Among 13 crystals of 5 elements, we look for one with a Young's modulus of 34.4 GPa, within 5.0 GPa. The Young's modulus is calculated for one candidate at a time with SevenNet-l3i5 in SevenNet.

Previous calculations have established the mean nearest-neighbour distance of every candidate. These values are collected in the following table.

| candidate | structure | mean nearest-neighbour distance (Å) |
|---|---|---|
| Ba3Sr3GaBiO2 | P-4m2 | 2.880 |
| Al2Ga2InSb2As3 | Cm | 2.546 |
| Al6NiRh3IrRu | Fmmm | 2.576 |
| Ba4ZrHfPb2O12 | I4/mmm | 2.295 |
| SiGeSnPbO8 | P2 | 1.898 |
| LuScAlBiO6 | R3 | 2.041 |
| MgZnSiGeP4 | I-4 | 2.324 |
| Mg2ZnAl2Si3N8 | Pm | 1.824 |
| LaTaSiGeO8 | I-4m2 | 1.804 |
| MgHgGeSnO6 | R3 | 2.006 |
| Al3InSb2AsP | Cm | 2.528 |
| Ni6IrRuSi6Ge2 | R3 | 2.349 |
| SrMgHfTiO6 | Pmm2 | 2.004 |

Previous results for crystals of 5 elements point to a pattern. Those with a larger mean nearest-neighbour distance tend to have a lower Young's modulus, and this pattern steers the search.

For Al6NiRh3IrRu, tried first, the Young's modulus is 154.6 GPa. Too high, so we move to a larger mean nearest-neighbour distance. The choice is Ba3Sr3GaBiO2, whose mean nearest-neighbour distance is 2.880 Å, and its result is 35.5 GPa. That result lies within the tolerance, which makes this crystal the one being sought. The search ends after two runs.